Tuning the band gap of Si5Ge3 (Cm) through the biaxial strain in the (100) plane

The aim is to find the biaxial strain in the (100) plane at which the band gap of Si5Ge3 (Cm) equals 0.338 eV to within 0.010 eV. I use r2SCAN calculations carried out with GPAW 26.7.0. I could only run calculations at -1.5, 0, +1.5 and +3 %, so the answer is restricted to these settings.

I begin at 0 %, where I find 0.426 eV.

The value lies above the target. With only one point I cannot tell the direction, so I try -1.5 % next and obtain 0.440 eV.

I reverse direction and go to +1.5 %, because the last step went the wrong way. It gives 0.344 eV.

This is close enough to 0.338 eV to meet the tolerance, and I stopped there.